## Matching a target density among crystals of space group Pnma

Which of 12 crystals of space group Pnma had a density of 8.176 g/cm³, to within 0.100 g/cm³, was determined by calculating one candidate at a time with PBE in the unnamed plane-wave code.

The mean atomic mass was already known for every candidate, as listed below.

| candidate | mean atomic mass (u) |
|---|---|
| MnCuAs | 64.5 |
| CrAs | 63.5 |
| YVO3 | 37.6 |
| YCrO3 | 37.8 |
| CdF2 | 50.1 |
| NaCaAsO4 | 28.9 |
| LaCrO3 | 47.8 |
| SrHgO2 | 80.1 |
| TiPtSi | 90.3 |
| YCoO3 | 39.2 |
| HfSeO5 | 48.2 |
| NiSi | 43.4 |

For crystals of space group Pnma, earlier results showed that the density was mostly higher where the mean atomic mass was higher. The search made use of this.

First, TiPtSi was calculated, giving 10.006 g/cm³.

A result that high called for a lower mean atomic mass. The next candidate, MnCuAs, with a mean atomic mass of 64.5 u, gave 7.290 g/cm³.

From the last two results, a straight line gave a mean atomic mass of roughly 72.9 u for the target. SrHgO2, with 80.1 u, was nearest among those left and gave 8.113 g/cm³.

With this result, the crystal that had been sought was found after three runs.